Finding the pressure that sets the lattice parameter a of Zn4CdTe5 (I-4m2)

Which pressure brings the lattice parameter a of Zn4CdTe5 (I-4m2) to 4.28 Å? We accept results within 0.01 Å. Each run is done with LAMMPS at the bond-order level. Runs can be done at 0, 2, 4 and 6 GPa and nowhere else. Any answer has to come from one of these settings.

The search begins at 0 GPa, with a result of 4.34 Å.

The last result is too high. The relevant physics is that pressure usually shortens the lattice parameters. 2 GPa lies on the side this suggests. Its result is 4.28 Å. That is close enough to 4.28 Å. We stop after two runs.